### Searching among rhodium vacancies in crystals that contain rhodium for a given defect formation energy

Which of 10 rhodium vacancies in crystals that contain rhodium has a defect formation energy of 2.463 eV, within 0.090 eV? The defect formation energy is calculated with PET-OMat-S in UPET, one candidate at a time.

Values of the maximum shift of a host atom from earlier calculations are given below for all candidates.

```
candidate    crystal structure                        defect  max. shift of a host atom (Å)
AlRh3                 P6_3/mmc  Rh vacancy, cell of 23 atoms                           0.08
CaRh2              cubic Laves  Rh vacancy, cell of 23 atoms                           0.09
PtRh                      R-3m  Rh vacancy, cell of 31 atoms                           0.06
Ti2Al2RhRu3              I-4m2  Rh vacancy, cell of 31 atoms                           0.07
Li4RhH4                   I4/m  Rh vacancy, cell of 35 atoms                           0.38
BaRh2              cubic Laves  Rh vacancy, cell of 23 atoms                           0.19
NiRhAs                  P4/nmm  Rh vacancy, cell of 23 atoms                           0.15
TiMnRh2                Heusler  Rh vacancy, cell of 31 atoms                           0.08
Al3Rh               Cu3Au type  Rh vacancy, cell of 31 atoms                           0.02
Nb3Rh                    Pm-3n  Rh vacancy, cell of 31 atoms                           0.01
```

Among rhodium vacancies in crystals that contain rhodium, a larger maximum shift of a host atom has mostly gone with a lower defect formation energy in earlier results. The choice of candidates follows this.

For the first candidate, the Rh vacancy in BaRh2, the calculated defect formation energy is 0.480 eV. Since the value is too low, the search moves to a smaller maximum shift of a host atom. The Rh vacancy in Al3Rh, with 0.02 Å, gives 2.524 eV. The calculation for the Rh vacancy in Al3Rh gives 2.524 eV, which meets the target.